### The lattice thermal conductivity at 300 K of AlInO3 (R3m) as a function of biaxial strain in the (0001) plane, with a search for a target value

Using PBEsol in Quantum ESPRESSO 7.5, I searched for the biaxial strain in the (0001) plane that gives AlInO3 (R3m) a lattice thermal conductivity at 300 K of 29.5 W/(m K), within 0.2 W/(m K). I can give results for -1.5, -1, -0.5 and 0 % only, since these are the settings at which runs are possible.

My first run is at 0 % and yields 26.7 W/(m K).

The first run uses the setting at one end of the range and gives a value that is too low. Only settings on one side remain, so -1 % comes next. It gives 29.4 W/(m K).

With this, the search is done. The result is within the tolerance, and it took two runs.